Here is a search problem. For Nb3VO8 (P2/m), at which biaxial strain in the (001) plane does the density come to 5.70 g/cm³ within 0.01 g/cm³? The runs use PBE in VASP 6.6.1. The available settings are limited to -4.5, -3, -1.5 and 0 %.

At 0 %, the first calculation gives 5.45 g/cm³. So far the result is too low. Here it helps that stretching a crystal usually lowers its density. Following that, we move to -3 %, which gives 5.60 g/cm³. From the last two results, a straight line suggests about -5.0 %. So we try -4.5 %, the nearest available setting. The result is 5.70 g/cm³. This meets the target of 5.70 g/cm³ within the tolerance, which took three runs in all.